Target: a strain normal to the plane of -2.7 % for Ba2NbFeO6 (P4/mmm), within 0.3 %. Variable: biaxial strain in the (001) plane. Method: PBE in SIESTA. Runs can be made only at -3, -1.5, +1.5 and +3 %. Settings in between cannot be run.

The search begins at -3 %, with a result of 3.4 %. Because a crystal that is stretched in a plane usually gets thinner across it and the current value is too high, the next setting to try is -1.5 %. This yields 1.6 %.

The last two runs define a straight line. It hits the target near +2.1 %. The run at +1.5 %, the nearest setting, gives -1.4 %. From the last two runs, a straight line puts the target at about +2.8 %. At +3 % the value is -2.7 %. The value -2.7 % at +3 % is within tolerance. The search ends after four runs.